Target: a net spin moment per atom of 1.889 μB, within 0.070 μB. Candidates: 11 crystals of space group Cmmm. Method: WC in FLEUR MaX-R8.1, one crystal per run. Keep in mind that the geometries come from an earlier relaxation with PBEsol.

For each candidate we already have the density of states near the Fermi level from previous calculations, as listed here:

| candidate | DOS within 0.2 eV of the Fermi level (states/eV per atom) |
|---|---|
| TaRuO4 | 0.6 |
| NbVO4 | 0.5 |
| MnPt7 | 1.2 |
| Mn2AlB2 | 0.5 |
| CoW5 | 0.9 |
| HfVSe4 | 0.7 |
| Fe3Ni | 1.1 |
| HfTi2CrN4 | 0.4 |
| TiTaO4 | 0.6 |
| TaVO4 | 0.5 |
| Fe7Ni | 1.0 |

Among crystals of space group Cmmm, a higher density of states near the Fermi level has mostly gone with a larger net spin moment per atom in earlier results, and this guides which candidate to try next.

First up is TaVO4, with a calculated net spin moment per atom of 0.325 μB.

To bring the value up toward the target, we try a higher density of states near the Fermi level. Fe3Ni, at 1.1 states/eV per atom, gives 1.879 μB.

The calculation for Fe3Ni gives 1.879 μB, which meets the target. We stop here after two runs.